## Screen of crystals with the rock-salt structure by volume per atom

For 11 crystals with the rock-salt structure, the question is which one has a volume per atom of 10.73 Å³, give or take 0.90 Å³. The volume per atom of each candidate is calculated in turn with r2SCAN in the unnamed plane-wave code.

Below, each candidate is shown with its mean atomic mass, which is available in advance.

| candidate | mean atomic mass (u) |
|---|---|
| ZnS | 48.7 |
| AlN | 20.5 |
| SnTe | 123.2 |
| LaC | 75.5 |
| NiSi | 43.4 |
| RbBr | 82.7 |
| MgO | 20.2 |
| NbAs | 83.9 |
| VN | 32.5 |
| PdGe | 89.5 |
| CuP | 47.3 |

For crystals with the rock-salt structure, earlier results suggest that the volume per atom is mostly larger where the mean atomic mass is higher. Candidates are chosen with this in mind. For ZnS, the first candidate, the result is 16.21 Å³. With the result too high, VN follows, having a lower mean atomic mass of 32.5 u. It gives 8.63 Å³. A linear estimate from the last two results gives a mean atomic mass of about 37.0 u. With 43.4 u, NiSi is the closest of the remaining crystals, and it yields 13.02 Å³. Search result: no match. Based on the results so far and the rule that guided the search, the wanted crystal should have a mean atomic mass between 32.5 u and 43.4 u, but none of the untried candidates falls in that range. The closest value came from VN, at 8.63 Å³.